For AlN (zinc blende), the electron affinity depends on thickness of a film with (110) faces. The aim is a value of 2.76 eV, within 0.03 eV. The calculations are done with HSE06@PBE in GPAW. Before these calculations, the structures were relaxed. The method for that step was PBEsol. The settings at which a calculation may be performed are restricted to 4.6, 6.2, 7.7 and 9.3 Å.

A first calculation at 6.2 Å gives 2.96 eV.

This is too high. One run does not show which way to go. So the second run is at 4.6 Å. It gives 3.27 eV.

The value moved away from the target. The direction must change. A run at 7.7 Å gives 2.86 eV.

The value moved toward the target. It did not reach it. A run at 9.3 Å, further in the same direction, gives 2.76 eV.

This result is within the tolerance. In total the search used four runs.

The next table gathers the runs. Each row is one run, in the order it was made.

| thickness (Å) | electron affinity (eV) |
|---|---|
| 6.2 | 2.96 |
| 4.6 | 3.27 |
| 7.7 | 2.86 |
| 9.3 | 2.76 |